One at a time, 10 films with (001) faces are examined with PBEsol in GPAW 26.7.0 to find a crystal whose electron affinity comes to 1.09 eV, within 0.07 eV.

For each candidate, the band gap is already known from previous calculations:

| candidate | crystal structure | film | band gap (eV) |
|---|---|---|---|
| C(001) | Ia-3 | 4.5 Å, H-capped | 2.79 |
| HfPbO3(001) | Pnma | 11.6 Å | 2.06 |
| Bi2O3(001) | P-42_1c | 8.3 Å | 1.78 |
| Cd2P3I(001) | C2/c | 7.4 Å | 0.26 |
| MgS(001) | rock salt | 12.9 Å | 2.71 |
| SiGe(001) | C2/c | 5.6 Å, H-capped | 2.06 |
| Ge(001) | P4_32_12 | 7.0 Å, H-capped | 1.49 |
| ZnP2(001) | P4_12_12 | 13.8 Å | 1.41 |
| ZnSiO3(001) | C2/m | 5.5 Å | 2.47 |
| SiGeSn(001) | C2/m | 10.7 Å, H-capped | 0.18 |

Earlier results for films with (001) faces show that those with a larger band gap mostly have a smaller electron affinity, and this guides the choice among the candidates. The search starts with Ge(001), which gives 3.67 eV. Since the value is too high, the next candidate should have a larger band gap. C(001), with 2.79 eV, gives 1.11 eV. With this value close to 1.09 eV, the search has found its crystal after two runs.